The strain along [1-100] under uniaxial stress is sought at which Ru11Mo (R32) has a transverse strain of 0.13 % (tolerance 0.03 %). Runs are done with PET-OMAD-S in UPET. The search is confined to -1, -0.5, +0.5 and +1 %, since runs are possible at these settings only.

A first run at -1 % gives a value of 0.25 %. The result so far is too high, and a crystal that is stretched in one direction usually shrinks across it. On that basis the search continues with -0.5 %, which returns 0.12 %. The search ends here, since the result is close enough to the target. Total: two runs.